Out of 11 crystals that contain nitrogen, the goal is one with a Debye temperature of 564.6 K, within 10.0 K. Candidates are calculated one after another with SevenNet-l3i5 in SevenNet.

The mean atomic mass of each candidate, known in advance, is listed here.

```
candidate   structure  mean atomic mass (u)
TiV3N4          Pm-3m                 32.09
ScN         NiAs type                 29.48
HfTiCr2N4        P2/m                 48.30
VCo3N           Pm-3m                 48.35
Si3GeSn2N8         Pm                 36.17
Ti3NbN4        P4/mmm                 36.57
ZrHf3TiN5        Imm2                 74.46
Ta7WCN5          Amm2                109.47
Sc6AsN5          P31m                 34.56
AlGa4InN6          Cm                 42.06
Hf5S2N5          C2/m                 85.55
```

Among crystals that contain nitrogen, a higher mean atomic mass has mostly gone together with a lower Debye temperature in earlier results, and we can use that to pick candidates.

I started with Ti3NbN4, which gives 682.0 K. That is too high, so the next candidate should have a higher mean atomic mass: HfTiCr2N4, with 48.30 u. It gives 393.3 K. Fitting a straight line to the last two results gives a mean atomic mass of about 41.34 u. The remaining candidate closest to that is AlGa4InN6 (42.06 u), and it comes out at 558.6 K. So this crystal is the one, found after three runs.